At what biaxial strain in the (0001) plane does the strain normal to the plane of LuYAl2O6 (R32) come to 1.0 %, within 0.1 %? Calculations with PBE in VASP 6.6.1 answer this. The computed data cover only the settings -2, -1, +1 and +2 %.

Run one, at +2 %, gives -0.9 %.

With the current value too low, the search moves to -1 %, because a crystal that is stretched in a plane usually gets thinner across it. This setting gives 0.5 %.

By a straight line through the two latest runs, the target lies at about -2.1 %, so -2 % is next, giving 1.0 %.

This is within the tolerance of the target, and the search ends.